**Matching a set formation energy across crystals of space group P4mm**

Among 15 crystals of space group P4mm, one with a formation energy of -0.6613 eV/atom is sought. The tolerance is 0.0700 eV/atom. Calculations run one by one with VASP and r2SCAN.

The following table lists each candidate with its mean atomic mass.

```
candidate      mean atomic mass (u)
ZrTiSn2O6                      47.3
TiIr3Ru3Mo                    128.0
YCd2PC                         71.3
Li2Cu2TeSe                     57.9
Ru4GeP                         84.6
YMg2PC                         36.1
AlGaCu2Rh2Ru2                  79.0
In5Cu2Sn                      102.5
BaCu2AsP                       74.1
NiPdSi2                        55.3
Ti2Ta2Cu5Ag                    88.3
ZnSn2Pb2Te5                   135.5
TiTaCuRu                       98.4
LaYCu2Sb4                     105.2
Ti3NbCN3                       36.3
```

Earlier results for crystals of space group P4mm show a trend. Those with a higher mean atomic mass mostly have a higher formation energy. This guides the choice of candidate.

For TiTaCuRu, the first candidate, the formation energy is -0.2837 eV/atom. The value is too high. The search moves to a lower mean atomic mass. For AlGaCu2Rh2Ru2, with 79.0 u, the result is -0.2168 eV/atom. The result for AlGaCu2Rh2Ru2 moved away from the target. This runs against the rule of thumb. So the mean atomic mass is not all that counts. The search goes on. Since the result was too high, we chose Li2Cu2TeSe, with a lower mean atomic mass (57.9 u). Its result was -0.6822 eV/atom. This result meets the target of -0.6613 eV/atom. The search ends with this crystal.